### Exercise: tuning the density of Al3Ir (R-3m) through the strain along [1-100] under uniaxial stress

Our target is a density of 7.525 g/cm³ for Al3Ir (R-3m), with a tolerance of 0.004 g/cm³. The quantity to vary is the strain along [1-100] under uniaxial stress. Calculations are done with PET-OMAD-S in UPET. The allowed settings are -2.4, -1.6, -0.8 and 0 %, and no others.

A first calculation at 0 % yields 7.464 g/cm³. Physics helps here: stretching a crystal usually lowers its density. The current value is too low. So we move to −0.8 %. Its result is 7.497 g/cm³. The linear estimate is −1.48 %. Of the available settings, −1.6 % is nearest. It yields 7.523 g/cm³. The result agrees with the target 7.525 g/cm³ within the tolerance. We stop after three runs.